The aim of this part was to find the thickness of a film with (10-10) faces at which the mean nearest-neighbour distance of CuI (wurtzite) reached 2.5849 Å, within 0.0030 Å. To answer this, calculations were run with PBE in GPAW. Calculations could be done only for the settings 3.7, 7.4, 11.1 and 14.9 Å, and no values between or beyond these were available.

The first setting tried was 3.7 Å, and the result was 2.5497 Å. Since the first run had been at the end of the available settings and its value was too low, the remaining candidates all lay on one side. Running 7.4 Å next gave 2.5589 Å. The direction was right but the step was too small. A run further on, at 11.1 Å, gave 2.5854 Å. This was within the tolerance of the target, so the search ended.